## Selecting from films with (010) faces by density of states near the Fermi level

Among 13 films with (010) faces, a crystal with a density of states near the Fermi level of 0.86 states/eV per atom, within 0.04 states/eV per atom, is sought. Candidates are calculated one after another with PBE, using Quantum ESPRESSO 7.5.

Earlier calculations provide the mean nearest-neighbour distance for every candidate. These values are given in the following table.

| candidate | crystal structure | film | mean nearest-neighbour distance (Å) |
|---|---|---|---|
| WMoSi2Ge2(010) | Cmmm | 4.0 Å | 2.56 |
| ZrTiN2(010) | Pmmn | 6.7 Å | 2.14 |
| HfMoP2(010) | Imm2 | 5.1 Å | 2.45 |
| ZrTiCrN3(010) | Imm2 | 4.4 Å | 2.09 |
| YCoC2(010) | Amm2 | 11.3 Å | 1.81 |
| HgPd2Pt(010) | C2/m | 4.4 Å | 2.74 |
| TaW(010) | Cmmm | 13.9 Å | 2.76 |
| W2Si3Ge(010) | Amm2 | 9.2 Å | 2.54 |
| Si3Sn3Se2O10(010) | – | 10 Å, Se at the surface | 1.91 |
| TiTaSiGe(010) | Cm | 5.3 Å | 2.52 |
| MoSiGe(010) | P2_1/m | 5.1 Å | 2.52 |
| VPt2(010) | Immm | 9.6 Å | 2.65 |
| Ge3Pb3S2O10(010) | – | 10 Å, S at the surface | 2.03 |

Earlier results show a trend for films with (010) faces: those with a larger mean nearest-neighbour distance mostly have a higher density of states near the Fermi level. Candidates are chosen with this in mind.

The search starts with Ge3Pb3S2O10(010), for which the calculation gives 0.18 states/eV per atom. To bring the result up, a candidate with a larger mean nearest-neighbour distance is needed. The next calculation is for W2Si3Ge(010), with a mean nearest-neighbour distance of 2.54 Å, and gives 0.55 states/eV per atom. As the value is too low, a candidate with a larger mean nearest-neighbour distance is selected, namely TaW(010), with 2.76 Å. Its result is 0.86 states/eV per atom. This lies within the tolerance, and the crystal is accordingly the one being looked for.